The task is to pick, from 10 crystals with the rock-salt structure, a crystal whose density is 4.420 g/cm³, give or take 0.100 g/cm³. Each candidate is calculated in turn with AM05, using Quantum ESPRESSO 7.5.

We already know the mean atomic mass of every candidate. It is shown in the table below.

| candidate | mean atomic mass (u) |
|---|---|
| CsF | 75.95 |
| MgTe | 75.95 |
| TaN | 97.48 |
| ScS | 38.51 |
| VC | 31.48 |
| GaN | 41.87 |
| AgBr | 93.89 |
| SbSe | 100.37 |
| SnTe | 123.16 |
| ScN | 29.48 |

Let us use what is already known about crystals with the rock-salt structure. For these crystals, earlier results show that a higher mean atomic mass mostly comes with a higher density, and this helps us decide which candidate to try.

To begin, we calculate VC and obtain a density of 6.012 g/cm³. Since the value exceeds the target, the next candidate should have a lower mean atomic mass. The calculation for ScN, whose mean atomic mass is 29.48 u, gives 4.383 g/cm³. This matches the target of 4.420 g/cm³, so this crystal is the one we were looking for. The search took two runs.